## A search of crystals that contain zinc for a prescribed maximum zone-centre phonon frequency without LO shift

Among 12 crystals that contain zinc, we seek a crystal whose maximum zone-centre phonon frequency without LO shift equals 112.1 cm⁻¹ to within 20.0 cm⁻¹. Candidates are calculated one after the other with r2SCAN, using the unnamed code. For each candidate, the table below gives the mean nearest-neighbour distance obtained in previous calculations.

| candidate | structure | mean nearest-neighbour distance (Å) |
|---|---|---|
| ZnCd | CsCl type | 2.8757 |
| MgZn5Se2S4 | P3m1 | 2.3579 |
| Ta2ZnMo | Heusler | 2.7723 |
| Zn2HgTe3 | P6_3mc | 2.6817 |
| Mg2ZnHg3O6 | C2/m | 2.0134 |
| ZnCu2PbS4 | I-42m | 2.3397 |
| ZnCd2Te3 | Imm2 | 2.7135 |
| La2ZnSiO6 | R-3 | 1.9572 |
| ZnAl2Se4 | I-4 | 2.4099 |
| Zn2CdO3 | Imm2 | 2.0032 |
| ZnTe | P6_422 | 2.6912 |
| ZnCdHgSe3 | Imm2 | 2.5653 |

Among crystals that contain zinc, a larger mean nearest-neighbour distance has mostly gone with a lower maximum zone-centre phonon frequency without LO shift in earlier results, and the choice is made accordingly.

The search begins with ZnCdHgSe3. Its maximum zone-centre phonon frequency without LO shift is 202.3 cm⁻¹.

The value lies above the target. Choosing a larger mean nearest-neighbour distance, the next candidate is ZnTe at 2.6912 Å, giving 190.4 cm⁻¹.

Too high a result calls for a larger mean nearest-neighbour distance. The candidate Ta2ZnMo, at 2.7723 Å, gives 212.7 cm⁻¹.

Against the expected tendency, Ta2ZnMo lies further from the target than the previous candidate. The mean nearest-neighbour distance is thus not the only factor, and the search goes on. Since the value is too high, the search moves to a larger mean nearest-neighbour distance and takes ZnCd (2.8757 Å), which yields 118.5 cm⁻¹.

The crystal thus meets the target of 112.1 cm⁻¹, and no further candidate is examined.